Among 9 crystals of space group I4mm, one is sought whose elastic constant C33 lies within 3.0 GPa of 133.5 GPa. The elastic constant C33 is obtained candidate by candidate from PBE calculations in the unnamed code. The table below lists the formation energy for each candidate, taken from earlier calculations.

| candidate | formation energy (eV/atom) |
|---|---|
| Ca4BiPO | -1.60 |
| Ca4BiAsO | -1.61 |
| Li3AgBrCl3 | -1.43 |
| Ca4BiSbO | -1.57 |
| WSiGe | -0.10 |
| La4BiSb | -0.83 |
| LaAl3Pd | -0.71 |
| HfPtBi | -0.50 |
| YTaGa6 | -0.30 |

Within crystals of space group I4mm, earlier work shows that a higher elastic constant C33 is mostly found together with a higher formation energy, and candidates are chosen accordingly.

The first calculation, for Ca4BiSbO, yields 59.8 GPa. The value lies below the target, so Li3AgBrCl3, whose formation energy of -1.43 eV/atom is higher, is calculated next, giving 24.9 GPa. The result for Li3AgBrCl3 moved away from the target, against the rule of thumb, so the formation energy evidently does not decide the matter alone. With the result below the target, LaAl3Pd follows, having a formation energy of -0.71 eV/atom, which is higher. Its result is 133.8 GPa. As the value meets the target of 133.5 GPa within the tolerance, the search ends with this crystal.